Which of 11 films with (10-10) faces has a surface energy of 1.001 J/m², within 0.100 J/m²? To find out, the surface energy is calculated with PBEsol in VASP, one candidate at a time.

Earlier calculations already provide the mean nearest-neighbour distance of each candidate, listed in the table below.

| candidate | crystal structure | film | mean nearest-neighbour distance (Å) |
|---|---|---|---|
| TiMoN2(10-10) | P-3m1 | 7.4 Å | 2.068 |
| ScGa2InO6(10-10) | P-3m1 | 8.6 Å | 1.950 |
| Ti2CN(10-10) | R-3m | 5.2 Å | 1.945 |
| Mg2Sc(10-10) | P6_3/mmc | 11.1 Å | 3.146 |
| NbReSi(10-10) | P-62m | 11.8 Å | 2.507 |
| ScHf5(10-10) | P-62m | 19.1 Å | 3.043 |
| RhPb(10-10) | P6/mmm | 11.4 Å | 2.730 |
| TaN(10-10) | P-62m | 15.0 Å | 2.034 |
| CaMg2(10-10) | P6_3/mmc | 16.1 Å | 3.213 |
| Ni2P(10-10) | P-62m | 15.1 Å | 2.212 |
| Cu2Ag(10-10) | P-3m1 | 7.0 Å | 2.503 |

Earlier results for films with (10-10) faces offer a useful guide: among them, a larger mean nearest-neighbour distance mostly goes with a lower surface energy. That pattern shapes the choice of which candidate to try. First in line is NbReSi(10-10), with a calculated surface energy of 2.871 J/m². The value lies above the target. A larger mean nearest-neighbour distance is needed, and CaMg2(10-10), with 3.213 Å, gives 0.698 J/m². A linear estimate places the target at a mean nearest-neighbour distance of around 3.115 Å, so the next candidate is Mg2Sc(10-10), whose mean nearest-neighbour distance is 3.146 Å. It gives 0.920 J/m². This result is close enough to the target of 1.001 J/m², which makes this crystal the one sought.